The problem is to find the number of layers at which the electron affinity of WMoSe2S2 (Cm) reaches 4.17 eV, within 0.01 eV. Calculations with r2SCAN+D3(BJ) in the unnamed code are used to answer it. The admissible settings for a run are 1, 2, 3 and 5 layers. No other values can be treated.

We begin at 1 layer, which yields 4.05 eV.
The first run was placed at one end of the range of settings, and its result came out too low. Only settings on one side are left to try, so the search moves to 2 layers, which gives 4.10 eV.
Since the last step moved toward the target without reaching it, we continue to 3 layers, where the result is 4.13 eV.
The last step went in the right direction but not far enough, so we go further, to 5 layers. This gives 4.17 eV.
This agrees with the target within the tolerance, and the search concludes.

The runs described above are collected in the following table, in the order in which they were carried out.

```
layers  electron affinity (eV)
1                         4.05
2                         4.10
3                         4.13
5                         4.17
```